## Which pressure yields the wanted minimum direct gap in InAlN2 (P-4m2)

The goal is the pressure at which InAlN2 (P-4m2) has a minimum direct gap of 1.131 eV, to within 0.008 eV. Each run uses PBEsol in VASP 6.6.1. The available settings are 0, 1.5, 3 and 6 GPa. No others can be computed.

The first setting tried is 0 GPa. It yields 1.108 eV. The value from the first run is too low. That run used an extreme setting, so every remaining setting lies on one side. We try 3 GPa next and get 1.183 eV.

A straight line through the last two runs reaches the target near 0.9 GPa. The nearest available setting is 1.5 GPa, which gives 1.146 eV. Result of the search: no setting fits. 1.131 eV sits between the values for the neighbours 0 GPa and 1.5 GPa, and both are too far off. The nearer is 1.5 GPa, at 1.146 eV. Joining the two results by a straight line gives about 0.9 GPa.